The question here is what pressure brings the density of Nb3Pt (Pm-3n) to 12.02 g/cm³, within 0.02 g/cm³. Runs with PBEsol in VASP are used to find it. The data set contains runs for 0, 2, 4, 6 and 8 GPa, and for no other settings.

At 4 GPa, the first calculation gives 11.88 g/cm³. We know that pressure raises the density. With the value so far too low, the next run is placed at 8 GPa. It gives 12.07 g/cm³. One of the runs at 4 GPa and 8 GPa is above the target and the other below, so 6 GPa is tried next. It gives 11.98 g/cm³. The results for 6 GPa and 8 GPa bracket the target of 12.02 g/cm³. These are neighbouring settings, and neither gives a result inside the tolerance. The best available is 6 GPa, which gives 11.98 g/cm³. Drawing a straight line between the two results, the target would be reached at about 6.9 GPa.

Below, the runs described in this section are gathered in one table, kept in the order in which they were made.

```
pressure (GPa),density (g/cm³)
4,11.88
8,12.07
6,11.98
```